This search concerns TiIr2WO8 (Cmm2) and its strain normal to the plane. The target is 0.26 %, with a tolerance of 0.05 %. The setting to vary is the biaxial strain in the (100) plane, and the runs use LDA in SIESTA. Calculations are available only at -1, -0.5, +0.5 and +1 %.

At +1 %, the first run gives −0.47 %. At this point the value is too low. The relevant fact is that a crystal that is stretched in a plane usually gets thinner across it. This points to −0.5 % as the next setting. The run gives 0.23 %. This is within the tolerance of the target. The search stops here.